This search looks for the biaxial strain in the (010) plane at which the volume per atom of LaYRu6Si4 (Pmmm) hits 16.05 Å³ to within 0.02 Å³, using PET-OMat-S as implemented in UPET. Runs are possible only at -3, -2, -1 and 0 %.

A first calculation at 0 % yields 16.54 Å³. The current result is too high. It helps to recall that stretching a crystal usually gives it more volume. Following that, we moved to −1 %, with a result of 16.37 Å³.

From the last two runs, a straight line predicts the target at roughly −2.9 %. The nearest setting on offer is −3 %. It yields 16.05 Å³. That is within the tolerance, so the search ends here.